The search looks for the pressure that brings the lattice parameter c of Ni3Pd (Cmmm) to 8.282 Å within 0.010 Å, using PBE calculations in VASP. Runs are possible only at 0, 4, 8 and 16 GPa.

At 0 GPa, the first calculation gives 8.529 Å.

It is known that pressure usually shortens the lattice parameters. As the value so far is too high, 4 GPa is chosen next and yields 8.457 Å.

The last two runs give a linear estimate of about 13.7 GPa, so the next run is at 16 GPa, the nearest available setting. It gives 8.277 Å.

The tolerance is met, which completes the search after three runs.